# A search among crystals that contain zirconium for a given volume per atom

The study searches 9 crystals that contain zirconium for one with a volume per atom of 16.611 Å³, within 0.400 Å³. We compute the volume per atom for one candidate after another, using r2SCAN in GPAW.

The following table lists the mean atomic mass, known beforehand for every candidate.

| candidate | structure | mean atomic mass (u) |
|---|---|---|
| Zr2Al | I4/mcm | 69.8 |
| ZrSi5C6 | P3m1 | 25.3 |
| ZrSi3Ge3C | P3m1 | 50.7 |
| BaSrZr2O6 | Cmmm | 50.3 |
| ScZrBC2 | Cmcm | 34.2 |
| ZrTa3Si3Ge | Pm | 98.9 |
| Zr6FeTe2 | P-62m | 95.4 |
| ZrTiGe2 | P-6m2 | 71.1 |
| Zr2SeC | P6_3/mmc | 68.4 |

The search draws on earlier results for crystals that contain zirconium, in which the volume per atom is mostly larger where the mean atomic mass is higher. For BaSrZr2O6, the first candidate, we obtain a volume per atom of 14.460 Å³. Since the value lies below the target, we choose a higher mean atomic mass and calculate Zr2SeC (68.4 u), which gives 16.455 Å³. The search ends with Zr2SeC, at 16.455 Å³, after two runs.